The question is which of 12 crystals that contain tungsten has a Fermi velocity of 5.7 ×10⁵ m/s, within 0.1 ×10⁵ m/s. The Fermi velocity is calculated with LDA in GPAW 26.7.0, one candidate at a time. The geometries come from a prior relaxation with r2SCAN. The mean atomic mass is available for all candidates. The table shows it.

```
candidate,structure,mean atomic mass (u)
WGeC2,P3m1,70
NiRuWMo,Pmm2,110
NbW,Cmmm,138
ZrWSiC,R3m,79
TaNbW2,Pmmm,160
WMoN2,Pmm2,77
ReW3,P4/mmm,184
VW3,Cmmm,151
IrW,Pmma,188
AlWN2,P3m1,60
PtIrW2,Pmm2,189
WGe2,I4/mmm,110
```

Guide for the search: earlier results for crystals that contain tungsten. In these, the Fermi velocity is mostly higher where the mean atomic mass is higher. The first candidate is NiRuWMo. Its Fermi velocity comes out as 3.4 ×10⁵ m/s. The last result is too low. A crystal with a higher mean atomic mass is next. This is IrW, with a mean atomic mass of 188 u. It gives 5.7 ×10⁵ m/s. The condition is fulfilled by this crystal. No further candidates are examined.